For Zr3HfO8 (Pm), the aim is an effective hole mass of 2.28 mₑ, within 0.07 mₑ. The question is what biaxial strain in the (001) plane gets there, and LDA calculations in VASP 6.6.1 answer it. Structural relaxation was done beforehand, with PBEsol. The search is confined to -2.4, -1.2, 0, +1.2 and +2.4 %, as these are the only settings at which runs can be made.

The first run, at +1.2 %, gives 2.63 mₑ. Too high, then. To learn which way the value moves, a second calculation at +2.4 % follows, and it yields 3.32 mₑ. Since the last step took the value away from the target, the next calculation goes the opposite way, to 0 %. It returns 2.29 mₑ. This lands close enough to the target of 2.28 mₑ, and the search stops there.